# Screening of crystals that contain silicon by density

Sought: a crystal among 10 crystals that contain silicon whose density is 5.58 g/cm³, within 0.10 g/cm³. The density is obtained with PBE in VASP, for one candidate at a time. For all candidates, the mean atomic mass is known beforehand. The values are listed below.

| candidate | mean atomic mass (u) |
|---|---|
| V2SiS3 (P4mm) | 37.7 |
| Be2Si (I4_1/amd) | 15.4 |
| CaGaSiH (P3m1) | 34.7 |
| CoSi2 (Amm2) | 38.4 |
| RbZr2Si3 (Pmm2) | 58.7 |
| Si4Sb (Im-3m) | 46.8 |
| IrSiO (Pm) | 78.8 |
| In2SiS (Pmmm) | 72.4 |
| Si3C2 (Pmm2) | 21.7 |
| Si5N (P-62m) | 25.7 |

A trend known from earlier results for crystals that contain silicon was used: a higher mean atomic mass mostly goes with a higher density. Si5N is calculated first. A density of 3.13 g/cm³ is obtained. The last value lies below the target. Moving to a higher mean atomic mass, Si4Sb (46.8 u) is calculated, and 3.30 g/cm³ is obtained. A crystal with a higher mean atomic mass is required, as the last value is too low. In2SiS, whose mean atomic mass is 72.4 u, yields 5.13 g/cm³. The straight line through the two latest results indicates a mean atomic mass of about 78.7 u. Among those left, IrSiO, at 78.8 u, is nearest. It yields 9.39 g/cm³. Outcome of the search: no match found. The interval from 72.4 u to 78.8 u in mean atomic mass was pointed to by the data and by the selection rule, and no untried candidate is located there. The closest value, 5.13 g/cm³, belongs to In2SiS.